# Screening of crystals of three elements for a given electronic permittivity

Which of 10 crystals of three elements has an electronic permittivity of 9.582, within 0.100? Candidates are run in turn with PBE in Quantum ESPRESSO. Relaxation of the structures had been done separately with LDA.

For each candidate, the band gap from earlier calculations is as follows.

```
candidate  structure  band gap (eV)
CaZnO2          P3m1            1.8
ScAlN2         P-6m2            1.8
ScInN2          P3m1            1.6
Rb2TeCl6       Fm-3m            2.3
Zr2SN2      P6_3/mmc            0.6
Al3InN4        Pm-3m            2.2
SrTiO3          P4mm            2.0
Na3ClO         Pm-3m            2.3
BaTiO3          P4mm            1.9
PbTiO3          P4mm            1.6
```

In earlier results for crystals of three elements, band gaps and electronic permittivities mostly moved in opposite directions: a larger band gap, a lower electronic permittivity. This trend guides the selection here. Starting with SrTiO3, the calculated electronic permittivity is 6.184. Below target. The next candidate, ScInN2, has a smaller band gap of 1.6 eV and returns 6.730. Too low. Moving to a smaller band gap, Zr2SN2 (0.6 eV) is calculated and yields 9.560. The search ends here with this crystal. Total: three runs.